The in-plane stress of AlWMo2 (P2/m) as a function of biaxial strain in the (100) plane: locating a target value

Using PBEsol in SIESTA 5.4.2, we search for the biaxial strain in the (100) plane at which the in-plane stress of AlWMo2 (P2/m) equals 6.4 GPa, give or take 0.7 GPa. Since calculations could be done at -1.6, -0.8, +0.8 and +1.6 % only, the question must be answered among these values.

We begin at -1.6 % and obtain -7.6 GPa. -0.8 % is the next choice: the value is too low, and more stretching needs more tensile stress. It yields -3.7 GPa. A straight line through the last two runs reaches the target at about +1.27 %. The nearest available setting is +1.6 %, which gives 6.8 GPa. This lies within the tolerance, so 6.4 GPa counts as reached after three runs in total.